The goal: among 8 crystals that contain cadmium, find a volume per atom of 32.31 Å³. Within 0.60 Å³ is fine. The volume per atom comes from r2SCAN, run in GPAW, candidate by candidate.

The table lists the mean atomic mass for each candidate. We have those numbers already.

| candidate | mean atomic mass (u) |
|---|---|
| Cd2TeS (R-3m) | 96 |
| K3Mg2CdF9 (P-3m1) | 30 |
| Li2CdGe (Heusler) | 50 |
| Zn3CdO4 (Amm2) | 47 |
| CdCu (P4/mmm) | 88 |
| Zn3CdTe2SeS (P3m1) | 84 |
| ZnCd2Te3 (P3m1) | 112 |
| Tl2CdCl4 (I4/mmm) | 95 |

Here is a useful trend. Among crystals that contain cadmium, when the mean atomic mass is higher, the volume per atom is mostly larger too. Earlier results show this. We follow it.

First candidate: CdCu. Result: 15.69 Å³.

That's below the target. We go for a higher mean atomic mass: ZnCd2Te3, with 112 u. Result: 32.71 Å³.

That is close enough to 32.31 Å³. We are done after two runs.